## Crystals of space group I4/mcm: selection by mean nearest-neighbour distance

This search looks for a crystal among 11 crystals of space group I4/mcm whose mean nearest-neighbour distance comes to 3.072 Å, to within 0.040 Å. Each is calculated in turn with r2SCAN in VASP. Mean atomic mass, already available, per candidate:

```
candidate  mean atomic mass (u)
InSe                      96.90
KHF2                      19.53
SrS2                      50.58
W2Si                     131.92
InTe                     121.21
K4PbTe3                   93.30
InTlTe2                  143.60
KInTe2                   102.28
CuAgI2                   106.30
SrSnO3                    50.87
AlTlSe2                   97.33
```

Among crystals of space group I4/mcm, earlier results link a higher mean atomic mass to a larger mean nearest-neighbour distance in most cases. The search uses this to pick the next candidate.

1. Starting with SrS2, the mean nearest-neighbour distance comes out as 2.437 Å.
2. Result too low. Next candidate AlTlSe2, mean atomic mass 97.33 u, higher than before. Result 2.608 Å.
3. The result is below target, so W2Si, with a higher mean atomic mass of 131.92 u, is next. It gives 2.514 Å.
4. W2Si breaks the rule of thumb. Other factors besides mean atomic mass matter here. Result too low. Next candidate InTlTe2, mean atomic mass 143.60 u, higher than before. Result 3.035 Å.

The result is close enough to 3.072 Å, so this crystal is the one. Search finished.